The question is which of 15 strontium-doped crystals has a change in volume per atom of 1.6 %, within 0.1 %. The change in volume per atom is calculated with r2SCAN in the unnamed plane-wave code, one candidate at a time. Earlier calculations give the distance to the site's neighbours of every candidate, listed below.

```
candidate  crystal structure                                                               defect  mean distance to neighbours (Å)
La5Pb3              P6_3/mcm                                           Sr-doped, cell of 32 atoms                            3.524
KBi2                I4_1/amd  Sr-doped, +3.6% biaxial strain in the (001) plane, cell of 24 atoms                            4.003
LaYO3                    R32                                           Sr-doped, cell of 30 atoms                            2.536
YMgAg                  P-62m                                           Sr-doped, cell of 27 atoms                            3.367
LiLa2FeO6                R-3                                           Sr-doped, cell of 40 atoms                            2.679
CaPdBN                P4/nmm                                           Sr-doped, cell of 64 atoms                            2.686
LaHg2                 P6/mmm   Sr-doped, −3% biaxial strain in the (0001) plane, cell of 36 atoms                            3.530
LaPd2Ge2              I4/mmm                                           Sr-doped, cell of 25 atoms                            3.361
LaZn               CsCl type                                           Sr-doped, cell of 32 atoms                            3.306
LaZnSbS               P4/nmm                                           Sr-doped, cell of 32 atoms                            2.887
BaYAgTe3                Cmcm                                           Sr-doped, cell of 36 atoms                            3.667
CaHf2PbO6               Imm2                                           Sr-doped, cell of 40 atoms                            2.560
PbTiO3                  P4mm                                           Sr-doped, cell of 40 atoms                            2.383
Y3Sc2InN6               P3m1                                           Sr-doped, cell of 36 atoms                            2.529
BaPd2As2              I4/mmm                                           Sr-doped, cell of 25 atoms                            3.466
```

Earlier results for strontium-doped crystals show that those with a larger distance to the site's neighbours mostly have a smaller change in volume per atom, which helps guide the choice.

I began with Sr-doped LiLa2FeO6 and got a change in volume per atom of -0.1 %.

To bring the value up, Sr-doped PbTiO3 is next, as its distance to the site's neighbours is smaller (2.383 Å). The result is 6.5 %.

A straight line through the last two results puts the target at a distance to the site's neighbours of about 2.603 Å. Of those left, Sr-doped CaHf2PbO6 comes nearest (2.560 Å), and it gives 0.8 %.

The last two results, joined by a straight line, reach the target at a distance to the site's neighbours of about 2.535 Å. So next is Sr-doped LaYO3, with 2.536 Å, giving 1.7 %.

With that, the search is over, since this crystal meets the target within tolerance.